The goal is a band gap of 1.242 eV, within 0.090 eV. We test 14 films that contain tin one by one, using r2SCAN in VASP 6.6.1. Known values of mean nearest-neighbour distance from earlier calculations:

| candidate | crystal structure | film | mean nearest-neighbour distance (Å) |
|---|---|---|---|
| Rb2SnCl6(111) | Fm-3m | 5.8 Å | 2.664 |
| GeSnO4(100) | I-4m2 | 7.8 Å | 1.885 |
| Mg2Sn(110) | antifluorite | 11.9 Å | 2.893 |
| Ca2GeSn(010) | Amm2 | 4.6 Å | 2.891 |
| ZnSn2O3(100) | C2/m | 8.9 Å | 2.045 |
| ZrSnS4(110) | Imma | 5.1 Å | 2.394 |
| WSn2(0001) | P6_222 | 7.5 Å | 2.792 |
| Cu3Sn(0001) | P6_3/mmc | 4.3 Å | 2.586 |
| HfSnS4(110) | Imma | 7.7 Å | 2.437 |
| HfNiSn(110) | half-Heusler | 8.6 Å | 2.539 |
| PbSnS2(010) | Amm2 | 10.3 Å | 2.585 |
| CuAgAu2Sn2(001) | Immm | 20.3 Å | 2.777 |
| HfSnO4(100) | Cmmm | 10.2 Å | 2.016 |
| Sn3TeSeS(11-20) | P3m1 | 6.4 Å | 2.669 |

Among films that contain tin, those with a larger mean nearest-neighbour distance mostly have a smaller band gap, according to earlier results. The search uses this trend.

A first calculation, for Cu3Sn(0001), gives 0.000 eV.

Since the value is too low, we try ZnSn2O3(100). Its mean nearest-neighbour distance of 2.045 Å is smaller. The result is 2.201 eV.

A straight line gives about 2.281 Å for the mean nearest-neighbour distance. Among the remaining crystals, ZrSnS4(110) (2.394 Å) is nearest. The result is 1.597 eV.

Linear estimate: a mean nearest-neighbour distance of about 2.599 Å. Nearest remaining candidate: PbSnS2(010), at 2.585 Å. Result: 1.186 eV.

This crystal matches the target of 1.242 eV. No further candidates are needed.